Finding a crystal with a set elastic constant C13 among crystals of space group I-4m2 that contain copper

Which of 11 crystals of space group I-4m2 that contain copper has an elastic constant C13 of 144 GPa, within 4 GPa? The elastic constant C13 is calculated with PET-OMat-S in UPET 0.3.1, one candidate at a time. Previous calculations provide the formation energy for each candidate, shown in the table.

```
candidate,formation energy (eV/atom)
Al2CuAsSe2,-0.57
LaCoCuGe2,-0.52
CoNiCuMo,0.12
BaCoCuAs2,-0.50
TiCu2Ag,0.05
CoNi2Cu,0.07
AlCuAg2,-0.05
CoNiCu2,0.12
SrGaCuP2,-0.56
BaNiCuAs2,-0.56
NiCu2Ag,0.12
```

Among crystals of space group I-4m2 that contain copper, a higher formation energy has mostly gone with a higher elastic constant C13 in earlier results, and the search uses this.

We start with LaCoCuGe2 and obtain 73 GPa. Too low, so next comes a crystal with a higher formation energy: AlCuAg2, at -0.05 eV/atom. It gives 86 GPa. The value falls short of the target, so the next candidate has a higher formation energy. CoNiCu2, at 0.12 eV/atom, gives 147 GPa. It meets the target 144 GPa, and the search ends with this crystal.